Which of 10 crystals of space group P-6m2 has an elastic constant C44 of 27 GPa, within 2 GPa? To answer this, the elastic constant C44 is computed for each candidate in turn, with MACE-MPA-0 in MACE 0.3.16. Values of mean nearest-neighbour distance from earlier calculations are available for all candidates and are given below.

```
candidate   mean nearest-neighbour distance (Å)
VMnFe4                                     2.43
MnFe2Pd                                    2.52
RbPb2AsBr2                                 3.24
InNiSn2                                    2.71
Tl3BrCl2                                   3.31
AuPd2Sn                                    2.74
La4P2S3                                    2.87
Zr3Mn3Sn2                                  2.91
InCu4Ag                                    2.57
La2CuAgSi2                                 2.74
```

Previous results for crystals of space group P-6m2 show mean nearest-neighbour distance and elastic constant C44 varying in opposite directions in most cases, those with a larger mean nearest-neighbour distance having a lower elastic constant C44. This was used to direct the search. Tl3BrCl2 is calculated first and gives 7 GPa. The result lies below the target, so Zr3Mn3Sn2, whose mean nearest-neighbour distance is smaller at 2.91 Å, is calculated next. It yields 25 GPa. Its value lies within the tolerance, and it is thus the crystal sought.